### Finding the thickness of a film with (100) faces that gives W2MoSi6 (C2/m) a chosen density of states near the Fermi level

Goal of this search: a density of states near the Fermi level of 0.33 states/eV per atom for W2MoSi6 (C2/m), with a tolerance of 0.04 states/eV per atom. The setting varied is thickness of a film with (100) faces. Calculations use PBEsol in Quantum ESPRESSO 7.5. Each run must use one of the listed settings. These are 3.9, 7.8, 11.7 and 15.7 Å.

The first run, at 11.7 Å, gives 0.45 states/eV per atom.

The result is too high. One run says nothing about direction. So 7.8 Å is tried. The result is 0.57 states/eV per atom.

The result moved away from the target. Next is 15.7 Å, on the other side. It gives 0.34 states/eV per atom.

It meets the tolerance. In total the search took three runs.